The aim is to identify, among 9 crystals with the rock-salt structure, a crystal whose lattice parameter a is 5.454 Å within 0.050 Å. Calculations with PBE+D4 in VASP 6.6.1 are performed on one candidate at a time.

Each candidate's mean atomic mass has been determined previously and is shown below.

```
candidate  mean atomic mass (u)
BiSe                     143.98
CdO                       64.20
CsBr                     106.41
CdS                       72.23
MgO                       20.15
GaSe                      74.35
NaH                       12.00
NaBr                      51.45
GaAs                      72.32
```

Earlier results for crystals with the rock-salt structure show that those with a higher mean atomic mass mostly have a larger lattice parameter a, and this tendency guides the choice of candidates.

The search begins with CdO, for which the calculation gives 4.742 Å. The value lies below the target. The next candidate is therefore GaSe, with a higher mean atomic mass of 74.35 u, and its calculation yields 5.438 Å. The target is reached with GaSe, at 5.438 Å, after two runs in total.